### Finding the share of Cd replaced by Zn that gives MgCdTe2 (R3m) a chosen volume per atom

Which share of Cd replaced by Zn gives MgCdTe2 (R3m) a volume per atom of 30.642 Å³? A result within 0.200 Å³ counts as a hit. Runs are made with PBEsol in VASP. The runs are limited to 0, 25, 50, 75 and 100 %.

We start at 0 %. The result is 33.808 Å³. The first run was made at an extreme setting. Its result was too high. That leaves only the settings on one side. The next choice is 25 %, which gives 32.979 Å³. A straight line through the last two runs reaches the target at about 95 %. The nearest available setting is 100 %. It gives 30.612 Å³. This result matches 30.642 Å³ within the tolerance. So the search is complete.